## Screening crystals of space group Imm2 by minimum direct gap

We look among 9 crystals of space group Imm2 for one whose minimum direct gap is 0.8 eV, to within 0.1 eV. Each candidate is calculated separately with r2SCAN in VASP.

Earlier calculations give the mean nearest-neighbour distance for each candidate, as follows.

| candidate | mean nearest-neighbour distance (Å) |
|---|---|
| Ti2SiGeO8 | 1.84 |
| Zr2SiGeO8 | 1.86 |
| GaInBN3 | 1.84 |
| Zn2HgSe2S | 2.44 |
| Al2GaN3 | 1.90 |
| Al4Cu4Se7S | 2.36 |
| Hf2SiGeO8 | 1.86 |
| Cd4HgTe3Se2 | 2.76 |
| ZnCdHgSe3 | 2.57 |

For crystals of space group Imm2, earlier results point one way: a larger mean nearest-neighbour distance mostly comes with a smaller minimum direct gap. The choice of candidate follows this.

First candidate: Al4Cu4Se7S. Its minimum direct gap comes out at 1.3 eV.

Above target. Next is ZnCdHgSe3, with a larger mean nearest-neighbour distance of 2.57 Å. Result: 0.5 eV.

A straight line through the last two results puts the target at a mean nearest-neighbour distance of about 2.49 Å. Of the candidates left, Zn2HgSe2S comes nearest, at 2.44 Å, and gives 0.8 eV.

That settles it. This crystal is the one looked for.